The task is to find, among 9 crystals that contain lithium, a crystal whose band gap is 2.762 eV, with a tolerance of 0.200 eV. Each candidate is calculated in turn using PBEsol+D3 in SIESTA 5.4.2. The geometries were not relaxed with the method used here but beforehand with PBEsol. The mean atomic mass is already known for every candidate and is listed in the table below.

<table>
<tr><th>candidate</th><th>mean atomic mass (u)</th></tr>
<tr><td>Sr6Li2SbAsO12 (R-3)</td><td>42.19</td></tr>
<tr><td>Li2GeO3 (Cmc2_1)</td><td>22.42</td></tr>
<tr><td>LiAlS2 (P3m1)</td><td>24.51</td></tr>
<tr><td>LiGa2AgS4 (I-42m)</td><td>47.81</td></tr>
<tr><td>Li3PO4 (Pnma)</td><td>14.47</td></tr>
<tr><td>LiAlO2 (P4_12_12)</td><td>16.48</td></tr>
<tr><td>NaLiP2Se4 (Cm)</td><td>50.97</td></tr>
<tr><td>Sr3LiSbO6 (R-3c)</td><td>44.32</td></tr>
<tr><td>NaLiAs2Se4 (Cm)</td><td>61.96</td></tr>
</table>

Among crystals that contain lithium, a higher mean atomic mass has mostly gone together with a smaller band gap in earlier results, and this is used to choose among the candidates.

For the first candidate, NaLiP2Se4, the band gap comes out at 0.287 eV. Since the value falls short of the target, the next candidate should have a lower mean atomic mass. This is Li2GeO3, at 22.42 u, which yields 3.650 eV. The last two results, taken on a straight line, point to a mean atomic mass of about 29.96 u. We therefore take LiAlS2, whose mean atomic mass of 24.51 u is nearest, and obtain 1.487 eV. This brings the search to a close after three runs. The target was 2.762 eV, and the results indicate that the wanted crystal should have a mean atomic mass between 22.42 u and 24.51 u. Since no untried candidate lies between these values, nothing further is computed. The best approach came from Li2GeO3, at 3.650 eV.